At what pressure does the lattice parameter a of KBr (rock salt) come to 6.32 Å? A result within 0.01 Å is accepted, and each run is made with r2SCAN in VASP 6.6.1. It is assumed that runs are possible at 0, 1, 2 and 3 GPa and at no other settings.

The search is begun at 0 GPa, where 6.61 Å is found. It is known that pressure usually shortens the lattice parameters. With the current value too high, the setting is therefore moved to 2 GPa, and 6.40 Å is obtained. A straight-line estimate from the last two runs gives approximately 2.8 GPa. The nearest possible setting, 3 GPa, is taken, and a value of 6.32 Å results. This value is accepted, as it lies within the tolerance of the target.